We sought the share of Ti replaced by Hf at which the volume per atom of TiN (rock salt) reaches 9.571 Å³, within 0.100 Å³. The volume per atom was calculated with SevenNet-l3i5 in SevenNet 0.13.0. Only 0, 25, 50, 75 and 100 % are available as settings for the runs.

The run at 100 % gives 11.675 Å³. An extreme setting was tried first. It gave a value that was too high, which left settings on one side only. The second run, with 50 %, gave 10.771 Å³.

The step was in the right direction but too short. A run at 0 % gives 9.602 Å³. The result is close enough to 9.571 Å³, so no further runs were needed.